We search 11 crystals that contain gold for one with a Debye temperature of 211.4 K. A deviation of up to 2.0 K is accepted. Each candidate is calculated in turn with EAM in LAMMPS 22 Jul 2025. The following table lists the mean nearest-neighbour distance of the candidates. Each value is taken from earlier calculations.

| candidate | mean nearest-neighbour distance (Å) |
|---|---|
| Au8Pt (I4/mmm) | 2.85 |
| AlAu3 (Cu3Au type) | 2.88 |
| Au7Pt (Fm-3m) | 2.87 |
| Au3Pd (P-6m2) | 2.83 |
| FeAu7 (Fm-3m) | 2.84 |
| Ag5Au4 (I4/mmm) | 2.83 |
| CoAgAu2 (Pmm2) | 2.75 |
| AgAu3 (Cu3Au type) | 2.87 |
| Au5Mo (P-3m1) | 2.77 |
| TiAu8 (I4/mmm) | 2.89 |
| Cu2AgAu (I4/mmm) | 2.70 |

We use a rule from earlier results for crystals that contain gold. In these crystals, the Debye temperature mostly falls as the mean nearest-neighbour distance rises. So a larger mean nearest-neighbour distance points to a lower Debye temperature.

The first crystal tried is TiAu8. The result is 160.7 K.

This result is too low. A crystal with a smaller mean nearest-neighbour distance is tried next. That is Au5Mo, with a mean nearest-neighbour distance of 2.77 Å. It gives 158.3 K.

The result for Au5Mo is further from the target than before. This runs against the rule of thumb. Other factors besides the mean nearest-neighbour distance play a part. The search continues. Since the result is too low, the next candidate has a smaller mean nearest-neighbour distance. It is Cu2AgAu, whose mean nearest-neighbour distance is 2.70 Å. The calculation gives 211.6 K.

The value meets the target of 211.4 K. The search ends with this crystal.